## Finding a given minimum direct gap among crystals that contain antimony

Candidates: 11 crystals that contain antimony. Target minimum direct gap 5.305 eV ± 0.200 eV. One calculation per candidate, HSE06@PBE, GPAW 26.7.0. Crystal structures were relaxed with r2SCAN before these calculations.

Listed below: candidates and mean atomic mass (known beforehand).

\begin{tabular}{lr}
\hline
candidate & mean atomic mass (u) \\
\hline
K2AgSbBr6 (Fm-3m) & 78.72 \\
Al5SbAs3P (Cm) & 51.24 \\
Al3In3Sb5As (Pmm2) & 92.43 \\
AlInSbAs (Pmm2) & 84.62 \\
AlGa2Sb3 (C222\_1) & 88.62 \\
GaAlSb2 (P-4m2) & 85.06 \\
Zr2Pb4Sb2O13 (Imm2) & 69.66 \\
Sr6Li2SbAsO12 (R-3) & 42.19 \\
K2AgSbCl6 (Fm-3m) & 52.05 \\
TaSbO5 (I4mm) & 54.67 \\
SbF3 (Fm-3m) & 44.69 \\
\hline
\end{tabular}

For crystals that contain antimony, earlier results give a trend: where the mean atomic mass is higher, the minimum direct gap is mostly smaller. The choice of candidates follows this.

Start with K2AgSbCl6: 3.339 eV. To bring the result up, SbF3 is calculated next, with a lower mean atomic mass of 44.69 u. It gives 5.209 eV. This is the crystal sought. Search closed.